Among 12 crystals of space group P3m1, a crystal is sought whose elastic constant C44 equals 134 GPa to within 6 GPa. Candidates are calculated one after the other with PET-MAD-S 1.6 in UPET.

The following table lists the volume per atom of the candidates, taken from earlier calculations.

\begin{tabular}{lr}
\hline
candidate & volume per atom (Å³) \\
\hline
Si7SnC8 & 11.1 \\
Cd5HgTe4Se2 & 33.1 \\
MgCd7Se2S6 & 25.8 \\
Ti2MoCN2 & 9.9 \\
NaAgBr2 & 25.2 \\
ZrCuN2 & 11.8 \\
SnPb5TeSe5 & 30.2 \\
AlGaSbAs & 25.9 \\
Nb2VCN2 & 10.4 \\
Y3Al2InN6 & 15.1 \\
AlGa2Sb3 & 29.1 \\
CaPb2SbP & 31.1 \\
\hline
\end{tabular}

Among crystals of space group P3m1, a larger volume per atom has mostly gone with a lower elastic constant C44 in earlier results, and the search makes use of this.

The first crystal calculated is SnPb5TeSe5, with the result 36 GPa. With the value too low, Y3Al2InN6 is chosen next for its smaller volume per atom of 15.1 Å³. Its result is 43 GPa. As the value falls short of the target, the next candidate is chosen with a smaller volume per atom. This is Ti2MoCN2 (9.9 Å³), which yields 148 GPa. A straight line through the last two results puts the target at a volume per atom of about 10.6 Å³. Of the remaining candidates, Nb2VCN2 comes nearest (10.4 Å³), and it gives 164 GPa. The value obtained for Nb2VCN2 departs from the target rather than approaching it. This shows that the volume per atom is not the only relevant factor, and further candidates are considered. With the value too high, ZrCuN2 is chosen next for its larger volume per atom of 11.8 Å³. Its result is 37 GPa. A straight line through the last two results puts the target at a volume per atom of about 10.7 Å³. Of those left, Si7SnC8 comes nearest (11.1 Å³), and it gives 130 GPa. The result matches the target of 134 GPa, so this is the crystal that was looked for.